The target is a mean nearest-neighbour distance of 2.3841 Å for NiCu (WC type), within 0.0009 Å. To find the thickness of a film with (11-20) faces that gives it, runs with SevenNet-0 in SevenNet 0.13.0 were made. For this search, the permitted settings are 3.7, 4.9, 6.2 and 7.4 Å and no others.

The first run, at 7.4 Å, gives 2.4028 Å.

A value that is too high, from a first run at an extreme setting, leaves settings on one side only. Next in line was 6.2 Å, which gave 2.3998 Å.

At 3.7 Å, beyond the last setting in the same direction, the result is 2.3845 Å.

Since the result falls within the tolerance of the target, the search ends.